Finding the right band gap among crystals that contain oxygen

Task: among 11 crystals that contain oxygen, find one with a band gap of 4.08 eV to within 0.20 eV. Candidates are calculated one after another with HSE06@PBE in GPAW 26.7.0. Structures come from an earlier relaxation with PBE+D3(BJ). The mean atomic mass of each candidate is already known:

\begin{tabular}{lrr}
\hline
candidate & structure & mean atomic mass (u) \\
\hline
Sn3PbO4 & I4mm & 78 \\
As5P3O12 & P1 & 33 \\
KYTaInO6 & P4mm & 52 \\
ZnSnO3 & C2/m & 46 \\
ZnWO4 & C2/c & 52 \\
Hg3B2O6 & R-3c & 65 \\
AlH3O3 & P2\_1/c & 11 \\
Nb2O5 & C2/c & 38 \\
AgSO3 & P2\_1/m & 38 \\
GaInO2 & R3m & 54 \\
Mg3PbO4 & I4mm & 43 \\
\hline
\end{tabular}

Earlier results for crystals that contain oxygen show that those with a higher mean atomic mass mostly have a smaller band gap, which helps pick the next candidate. We started with ZnSnO3. Its band gap comes out at 3.21 eV. Too low, so we chose AgSO3, with a lower mean atomic mass of 38 u. It gives 2.70 eV. That went the wrong way for AgSO3. Mean atomic mass clearly isn't the whole story, but the search goes on. Result too low. Moved to a lower mean atomic mass with As5P3O12 (33 u): 4.20 eV. That settles it: this is the crystal we were looking for.